At which biaxial strain in the (010) plane does the minimum direct gap of GeSn3O8 (C2/m) come to 0.767 eV, within 0.010 eV? This is determined here with PBEsol calculations carried out in VASP 6.6.1. Only the settings 0, +1.5, +3 and +4.5 % are available for the runs.

The search begins at 0 %, where the result is 0.878 eV. The search began at one of the two extreme settings, and the value obtained there was too high. This leaves only the settings on a single side as options, and +1.5 % was run next. It gave 0.763 eV.

The value now agrees with the target of 0.767 eV within the tolerance, and the search is complete after two runs. By interpolation between the calculated results, exactly 0.767 eV would correspond to a setting of about +1.45 %.